At which biaxial strain in the (001) plane does the density of MnFeNi2 (Pmmm) come to 8.801 g/cm³, within 0.030 g/cm³? We answer this with PBEsol runs in the unnamed code. We can run the calculations only at -3.6, -2.4, -1.2 and 0 %.

At -2.4 % the calculation returns 9.035 g/cm³. The value so far is too high. Since stretching a crystal usually lowers its density, the next run moves to 0 %, which gives 8.749 g/cm³. The target lies between the results at -2.4 % and 0 %, so we run next at -1.2 %, between them. It gives 8.896 g/cm³. Neither -1.2 % nor 0 % gives a result within the tolerance of the target value, although 8.801 g/cm³ lies between them and the two settings are neighbours. 0 % is closer, at 8.749 g/cm³. Drawing a straight line between the two results, the target falls at about -0.4 %.